The target is a volume per atom of 26.067 Å³, within 0.300 Å³. There are 10 crystals that contain arsenic to choose from. Candidates are calculated one by one, using PBE+D3(BJ) in SIESTA 5.4.2. No calculation is needed for the mean atomic mass. It is known for every candidate, as listed.

| candidate | mean atomic mass (u) |
|---|---|
| GaAs (wurtzite) | 72.32 |
| Ga2AsN (P-4m2) | 57.09 |
| Al3GaSb2As2 (Pmm2) | 68.00 |
| CdAs2 (I4_122) | 87.42 |
| Ga3SbAsP (Cm) | 72.80 |
| Mg2AsCl (P3m1) | 39.75 |
| In4Sb2AsP (I-4) | 101.09 |
| AlGaIn2As4 (Pmm2) | 78.25 |
| Al2Ga2In4SbAs7 (Amm2) | 81.18 |
| In2SbAs (P3m1) | 106.58 |

Earlier results for crystals that contain arsenic show a trend. Those with a higher mean atomic mass mostly have a larger volume per atom. This guides the choice.

First comes In2SbAs. Its result is 32.214 Å³. Too high. The next candidate needs a lower mean atomic mass. That is AlGaIn2As4, at 78.25 u. Its result is 25.984 Å³. That is close enough to 26.067 Å³. So this crystal is the answer. It took two runs.